## The biaxial strain in the (0001) plane that brings KZn2BCl2O3 (R32) to the wanted strain normal to the plane

The question is at which biaxial strain in the (0001) plane the strain normal to the plane of KZn2BCl2O3 (R32) reaches −0.99 %, within 0.20 %. I answer it with PBEsol calculations in Quantum ESPRESSO 7.5. I can run the calculations at -1.6, -0.8, +0.8 and +1.6 % and at no other settings.

The first run, at +1.6 %, gives −2.19 %.
The value so far is too low. Since a crystal that is stretched in a plane usually gets thinner across it, I move to −0.8 %, which gives 1.14 %.
A straight line through the last two results points to about +0.74 %. I run +0.8 %, the closest setting available, and it gives −1.12 %.
That is within the tolerance, and the search stops here.